The share of Se replaced by Te at which Cd2SeS (P3m1) reaches a set band gap

The task is to find the share of Se replaced by Te at which the band gap of Cd2SeS (P3m1) reaches 0.406 eV, within 0.030 eV. Calculations with PBEsol+D3(BJ) in GPAW answer this. A prior relaxation with PBE provided the structures for these calculations. Calculations are available only at 0, 25, 50 and 100 %.

Run 1 is at 50 % and gives 0.152 eV.

The target is higher than this. To learn which way to go, a second run is made at 0 %. It yields 0.562 eV.

A linear estimate gives about 19 %. The run is made at 25 %, as close as the settings allow. The result is 0.386 eV.

This value is close enough to the target. The search is complete.